Status of the search among cadmium-doped crystals for a wanted change in volume per atom

The task is to find, among 12 cadmium-doped crystals, a crystal whose change in volume per atom is 2.397 % to within 0.100 %. Each candidate is calculated separately using UPET with PET-OMat-S+D3(BJ). For each candidate, the distance to the site's neighbours from earlier calculations is listed below.

| candidate | crystal structure | defect | mean distance to neighbours (Å) |
|---|---|---|---|
| Al2Ga2GeO8 | C2/m | Cd-doped, cell of 26 atoms | 2.210 |
| InTe | P6_3/mmc | Cd-doped, −1.2% biaxial strain in the (0001) plane, cell of 32 atoms | 2.806 |
| Ga2S3 | Cc | Cd-doped, cell of 30 atoms | 2.513 |
| BiSb3Te3Se3 | P1 | Cd-doped, cell of 30 atoms | 2.993 |
| Zn2Hg2SeS3 | P3m1 | Cd-doped, cell of 48 atoms | 2.583 |
| RbAu | CsCl type | Cd-doped, cell of 32 atoms | 3.685 |
| Ga2TeSe | P-6m2 | Cd-doped, cell of 32 atoms | 2.727 |
| GaIn3Se4 | Cm | Cd-doped, +1% biaxial strain in the (10-10) plane, cell of 32 atoms | 2.696 |
| Zn2SeS | P-4m2 | Cd-doped, cell of 32 atoms | 2.511 |
| Mg4ZnO5 | R-3m | Cd-doped, cell of 40 atoms | 2.243 |
| ZnCN2 | I-42d | Cd-doped, cell of 48 atoms | 2.224 |
| InSe | P-6m2 | Cd-doped, cell of 32 atoms | 2.690 |

I used a trend from earlier results for cadmium-doped crystals. Those with a larger distance to the site's neighbours mostly have a smaller change in volume per atom. Starting with Cd-doped InTe, I get -0.508 % for the change in volume per atom. The value is below the target. I therefore chose Cd-doped Al2Ga2GeO8, with its smaller distance to the site's neighbours of 2.210 Å, and got 4.501 %. A straight line through the last two results puts the target at a distance to the site's neighbours of about 2.460 Å. Of the remaining candidates, Cd-doped Zn2SeS comes nearest (2.511 Å), and it gives 1.617 %. The value is too low. So the next pick is Cd-doped Mg4ZnO5, whose distance to the site's neighbours is smaller, at 2.243 Å. It gives 2.366 %. This crystal is the one that matches the target of 2.397 %, so the search is complete.